Among 17 crystals that contain aluminium, the one with a formation energy of −1.59 eV/atom, within 0.10 eV/atom, was sought. The formation energy was calculated for one candidate at a time at the r2SCAN level with the unnamed code. The following table lists the candidates together with their volume per atom, taken from earlier calculations.

```
candidate              structure  volume per atom (Å³)
AlInO3          cubic perovskite                 9.850
Al4Sb3As                    Amm2                27.746
LuSc3Al2Ga2O12                R3                10.326
Al3Ag                     I4/mmm                16.528
GaAlSb2                   Pmn2_1                29.153
AlGaO3                    I4/mcm                 9.361
Al2Ga2Sb3P                  Cmm2                26.745
AlCuRh2                   P4/mmm                12.923
Sc2AlGaO6                  P-6m2                10.673
LaAl2AsO6                    R32                10.429
ScAl5N6                     P3m1                11.032
YSc3AlGaN6                    C2                11.356
Al3Os2                    I4/mmm                13.663
AlTlAsP                      R3m                25.121
AlWB                        Cmcm                11.534
Al3Ga2InAs5P                  Cm                23.275
Na2Al2SeS3                    C2                23.367
```

Earlier results for crystals that contain aluminium show that those with a larger volume per atom mostly have a higher formation energy. This trend was used to guide the choice of candidates.

A value of −0.56 eV/atom was obtained for the first candidate, Al3Os2.

As the value was too high, AlGaO3 was taken next because of its smaller volume per atom of 9.361 Å³. A value of −2.21 eV/atom was obtained.

Fitting a straight line to the last two results pointed to a volume per atom of about 10.978 Å³. Next was ScAl5N6, with 11.032 Å³, the nearest available. Result: −1.62 eV/atom.

This crystal matches the target of −1.59 eV/atom within the tolerance and was accordingly taken as the result of the search.